## Tuning the strain normal to the plane of TiAl (P4/mmm) by biaxial strain in the (001) plane

The study seeks the biaxial strain in the (001) plane at which TiAl (P4/mmm) has a strain normal to the plane of 3.3 %, within 0.3 %. We run PBEsol in GPAW to find it. Runs are available at -3, -1.5, +1.5 and +3 % and at no other setting.

Our first run uses +3 % and returns −3.5 %. It is known that a crystal that is stretched in a plane usually gets thinner across it. As the present result is too low, the search continues with −1.5 % and finds 1.7 %.

The linear estimate from the last two runs points to about −2.9 %, so we run at −3 %, the closest available setting. It yields 3.2 %. With this the search reaches 3.3 % within the tolerance and stops.